Target: a volume per atom of 15.86 Å³ ± 0.03 Å³ for Nb5Si3 (P6_3/mcm). Setting varied: pressure. Method: PBE, run in VASP 6.6.1. The accessible settings are limited to 0, 2, 4, 6 and 8 GPa.

Starting at 0 GPa, the result is 16.33 Å³.

2 GPa is chosen next, because the value is too high and pressure lowers the volume per atom. It gives 16.16 Å³.

The last two runs give a linear estimate of about 5.5 GPa. At 6 GPa, the nearest available setting, the result is 15.84 Å³.

This lies within the tolerance of the target, so no further run is needed. Total: three runs.